### The maximum zone-centre phonon frequency without LO shift of crystals of space group R-3m and the search for a target value

Here, 15 crystals of space group R-3m are candidates. One of them should have a maximum zone-centre phonon frequency without LO shift of 195 cm⁻¹, within 20 cm⁻¹. The candidates are calculated one by one with PET-OMat-S, using UPET.

For each candidate, volume per atom has already been calculated. The results are given in the table.

```
candidate   volume per atom (Å³)
Nb4Te3                    21.239
Zr2Hf2TiN5                11.482
CdSnS2                    22.989
TaNbCN                    11.230
Zr3Hf2C5                  12.841
Ta4Fe2IrOs                15.618
Ta4NbC5                   11.269
Al2Cu2Ag                  14.553
CrIn2FeCu4                14.649
Co3Rh                     11.904
K4CdP2                    36.842
ZrSi5N8                    9.421
EuMnO2                    13.928
K3Au3Sb2                  31.814
Li4TaRh3O8                10.029
```

For crystals of space group R-3m, earlier results indicate that a larger volume per atom mostly goes with a lower maximum zone-centre phonon frequency without LO shift. The candidates are chosen with this in mind.

The search begins with EuMnO2. It gives 395 cm⁻¹.

The result is too high. A larger volume per atom is therefore sought. Nb4Te3 is chosen (21.239 Å³), and it gives 220 cm⁻¹.

The last two results are joined by a straight line. It meets the target near a volume per atom of 22.283 Å³. So CdSnS2 is taken, at 22.989 Å³, and gives 220 cm⁻¹.

This is too high. So a crystal with a larger volume per atom is taken next: K3Au3Sb2, with 31.814 Å³. It gives 181 cm⁻¹.

With this crystal, the search is complete after four runs.